Locating the biaxial strain in the (001) plane at which Fe6CoPt (P4/mmm) reaches a target volume per atom

At which biaxial strain in the (001) plane does the volume per atom of Fe6CoPt (P4/mmm) reach 12.426 Å³, within 0.006 Å³? This is answered with PET-OMat-S calculations in UPET. Runs are available only at -0.5, 0, +0.5 and +1 %.

At -0.5 % the result is 12.297 Å³. The result so far is too low, and stretching a crystal usually gives it more volume. This points to +0.5 %, which gives 12.382 Å³.

The last two runs, joined by a straight line, put the target near +1.02 %. The run at +1 %, the closest setting available, gives 12.427 Å³. This is within tolerance. The search ends.

Runs, in order of execution:

```
strain (%)  volume per atom (Å³)
-0.5                      12.297
0.5                       12.382
1                         12.427
```